Search among crystals of three elements for a crystal with a set mean nearest-neighbour distance

Among 10 crystals of three elements, a crystal with a mean nearest-neighbour distance of 1.82 Å, within 0.04 Å, is sought. Candidates are calculated one after the other with MACE-MPA-0+D3(BJ) in MACE 0.3.16.

For all candidates, the mean atomic mass is known in advance. The values are given in the following table.

```json
[
  {"candidate": "ScGaO3", "structure": "R32", "mean atomic mass (u)": 32.5},
  {"candidate": "Au2ICl", "structure": "P4mm", "mean atomic mass (u)": 139.1},
  {"candidate": "Al4GaAs5", "structure": "I-4", "mean atomic mass (u)": 55.2},
  {"candidate": "MgHfO3", "structure": "R32", "mean atomic mass (u)": 50.2},
  {"candidate": "Al4GaP5", "structure": "Imm2", "mean atomic mass (u)": 33.3},
  {"candidate": "In2TeSe", "structure": "P3m1", "mean atomic mass (u)": 109.1},
  {"candidate": "ScAlO3", "structure": "R-3", "mean atomic mass (u)": 24.0},
  {"candidate": "SiCO4", "structure": "F-43m", "mean atomic mass (u)": 17.3},
  {"candidate": "BaMg2P2", "structure": "P-3m1", "mean atomic mass (u)": 49.6},
  {"candidate": "SrZn2O3", "structure": "Immm", "mean atomic mass (u)": 44.4}
]
```

Among crystals of three elements, a higher mean atomic mass has mostly been found together with a larger mean nearest-neighbour distance in earlier results. The choice of the next candidate is guided by this.

A first calculation was made for Au2ICl, giving 2.84 Å.

The last result lies above the target, which points to a crystal with a lower mean atomic mass. Al4GaAs5, at 55.2 u, produces 2.45 Å.

Since the result was too high, SiCO4 was chosen next for its lower mean atomic mass of 17.3 u. A value of 1.41 Å was obtained.

The linear estimate based on the last two results is a mean atomic mass of about 32.2 u. Since ScGaO3, with 32.5 u, comes nearest among the remaining candidates, it was chosen, and 2.00 Å was found.

Drawing a straight line through the last two results gives a mean atomic mass of about 27.9 u for the target. Among those left, ScAlO3 (24.0 u) is nearest, and it yielded 1.92 Å.

At this stage the search is considered complete, with no crystal found. The results so far, read together with the search rule, point to a mean atomic mass between 17.3 u and 24.0 u. No untried candidate is located in that range. Of all the results, the one for ScAlO3 came closest, at 1.92 Å. The total effort amounted to five runs.